At which biaxial strain in its plane does the minimum optical phonon frequency of TiS2 (single layer) reach 109.8 cm⁻¹, within 2.0 cm⁻¹? Calculations with PBEsol in SIESTA answer this. Calculations are available only at the following settings: 0, +1, +2 and +3 %.

We start at 0 % and obtain 154.7 cm⁻¹. Starting at an extreme setting gave a value above the target. The remaining candidates therefore all lie on one side, and +1 % is tried next. The result is 146.6 cm⁻¹. Continuing in the same direction, the run at +2 % yields 127.6 cm⁻¹. A straight line through the last two runs reaches the target at about +2.9 %. The nearest available setting is +3 %, which gives 110.7 cm⁻¹. That falls within the tolerance, which ends the search. It took four runs in total.

The following table summarises each of these runs in the order in which they were made.

| strain (%) | min. optical phonon at Γ (cm⁻¹) |
|---|---|
| 0 | 154.7 |
| 1 | 146.6 |
| 2 | 127.6 |
| 3 | 110.7 |